### Zn2GeSnO6 (C2/m): strain along [001] under uniaxial stress needed for a given uniaxial stress

For Zn2GeSnO6 (C2/m), the question is which strain along [001] under uniaxial stress gives a uniaxial stress of 2.108 GPa within 0.500 GPa. Each run is a rigid-ion Morse calculation in LAMMPS 22 Jul 2025. The answer is limited to the computed settings, which are -2, -1, +1 and +2 %.

At −2 %, the starting point, the result is −5.595 GPa.

The value so far is too low. Since more stretching needs more tensile stress, the next run uses +1 %, which gives 2.403 GPa.

This value is close enough to 2.108 GPa, so no further runs are needed. Total: two runs.

The runs, interpolated, place exactly 2.108 GPa near +0.89 %.